Volume per atom among crystals that contain aluminium

We look for a crystal with a volume per atom of 25.1 Å³, allowing 0.7 Å³. There are 8 candidates, all crystals that contain aluminium. The calculations use PET-OMat-S in UPET 0.3.1, one candidate at a time. For every candidate, the mean atomic mass is already available:

| candidate | mean atomic mass (u) |
|---|---|
| AlGa3InSb4As (Cm) | 91 |
| AlIn3N4 (C2/m) | 53 |
| AlCo3 (P-3m1) | 51 |
| Al2NiCu5 (R-3m) | 54 |
| AlGa2 (I4/mmm) | 55 |
| Al6NiCu2Ru3 (Cmmm) | 54 |
| AlGa2In5Te8 (C2) | 110 |
| AlGaRu2 (Heusler) | 75 |

Earlier results for crystals that contain aluminium help here. In these, the volume per atom is mostly larger when the mean atomic mass is higher.

1. First candidate: AlIn3N4. Result: 12.0 Å³.
2. Below the target. The next candidate, AlGa3InSb4As, has a higher mean atomic mass of 91 u. It gives 29.8 Å³.
3. Draw a straight line through the last two results. It meets the target at a mean atomic mass of about 81 u. So we try AlGaRu2, whose mean atomic mass is 75 u. It gives 13.7 Å³.

Result: no crystal found. The runs so far and the search rule place the mean atomic mass between 75 u and 91 u. No untried candidate lies in that range. The closest value came from AlGa3InSb4As, with 29.8 Å³.